Calculations with PBEsol in GPAW show at which biaxial strain in the (0001) plane the density of LiRh (WC type) comes to 7.203 g/cm³, within 0.020 g/cm³. The available settings are -3, -2, -1 and 0 %. No others can be used.

The first run, at -3 %, gives 7.339 g/cm³. The value so far is too high. It is known that stretching a crystal usually lowers its density. The next run therefore used -1 % and gave 7.084 g/cm³.

A linear estimate from the last two runs points to about -1.9 %. We run the closest setting, -2 %, and get 7.210 g/cm³. The value falls within the tolerance. The search took three runs in all.

The runs are collected below in the order in which they were done.

\begin{tabular}{lr}
\hline
strain (\%) & density (g/cm³) \\
\hline
-3 & 7.339 \\
-1 & 7.084 \\
-2 & 7.210 \\
\hline
\end{tabular}